## Search over biaxial strain in the (001) plane for a target mean nearest-neighbour distance of V4Zn5 (I4/mmm)

This search looks for the biaxial strain in the (001) plane at which V4Zn5 (I4/mmm) reaches a mean nearest-neighbour distance of 2.5313 Å, within 0.0004 Å. I ran the calculations with PBEsol in VASP 6.6.1. Calculations can be carried out at -1.6, -0.8, 0, +0.8 and +1.6 % and at no other setting.

At -1.6 %, the first result was 2.5373 Å. I started at the end of the available range and got a value that was too high. That leaves only the settings on one side, and I continued with -0.8 %, which gave 2.5341 Å.

From a straight line through the last two runs I expected the target near -0.10 %. The run at 0 %, the nearest setting, gave 2.5312 Å. The result lies within the tolerance of the target, so no further runs are needed.